This section finds the biaxial strain in the (11-20) plane that gives Li3Al2 (R-3m) a mean nearest-neighbour distance of 2.7549 Å, within 0.0010 Å. All runs used PBE as implemented in SIESTA 5.4.2. Only 0, +1.2, +2.4 and +3.6 % are available as settings for the runs.

The first run, at 0 %, gives 2.7381 Å. The current result is too low. Because stretching a crystal usually moves its atoms apart, the search moved to +1.2 %, which gave 2.7451 Å. The linear estimate is +2.9 %. The nearest setting we can use is +2.4 %. It gives 2.7517 Å. We went further in the same direction, to +3.6 %. This gives 2.7575 Å. Neither +2.4 % nor +3.6 % gives a result within the tolerance, although the two settings are neighbours and the target of 2.7549 Å lies between their results. The best result is 2.7575 Å, for +3.6 %. A straight line through both results reaches the target at roughly +3.1 %.

We list the runs in the table below. They appear in the order in which they were made.

```json
[
  {"strain (%)": 0, "mean nearest-neighbour distance (Å)": 2.7381},
  {"strain (%)": 1.2, "mean nearest-neighbour distance (Å)": 2.7451},
  {"strain (%)": 2.4, "mean nearest-neighbour distance (Å)": 2.7517},
  {"strain (%)": 3.6, "mean nearest-neighbour distance (Å)": 2.7575}
]
```